Which pressure brings the band gap of Na2Se (antifluorite) to a set value?

For Na2Se (antifluorite), find the pressure that gives a band gap of 3.718 eV, to within 0.010 eV. You compute each setting with G0W0@PBE in VASP 6.6.1. The crystal structures were relaxed with PBEsol before these calculations. For this task, you pick your runs from 0, 0.5, 1 and 2 GPa and from nothing else.

The search begins at 0 GPa, which gives 3.659 eV. Since the first run sits at an end of the available range and falls short of the target, the search continues on the one side that is left. The next run uses 0.5 GPa and gives 3.717 eV. The value is within the tolerance, and the search ends after two runs.